This part of the work searches over strain along [100] under uniaxial stress for Bi2SeO2 (I4/mmm) until its volume per atom matches 18.143 Å³ to within 0.010 Å³, using r2SCAN0 calculations in the unnamed code. The available settings are -1.5, -0.75, 0, +0.75 and +1.5 %, and nothing in between can be run.

We started at 0 % and got 18.198 Å³.

So far the result is too high. Since stretching a crystal usually gives it more volume, we moved to −0.75 % next, and that gave 18.144 Å³. We are now within the tolerance of the target, so no further runs are needed. In total the search took two runs.